# The volume per atom of CuPd2Sn (Pmmm) as a function of share of Pd replaced by Ni

For CuPd2Sn (Pmmm) I wanted the share of Pd replaced by Ni at which the volume per atom reaches 13.51 Å³, within 0.10 Å³. I searched for it with HSEsol+SOC calculations in the unnamed plane-wave code. The available settings are 0, 25, 62.5, 87.5 and 100 %. No runs are possible between or beyond these values.

I began with a run at 87.5 % and got 12.93 Å³. The value is too low, and one run alone does not show the direction. A second run at 62.5 % gave 13.54 Å³. Since this lies within the tolerance, no further runs were needed. The search took two runs in total.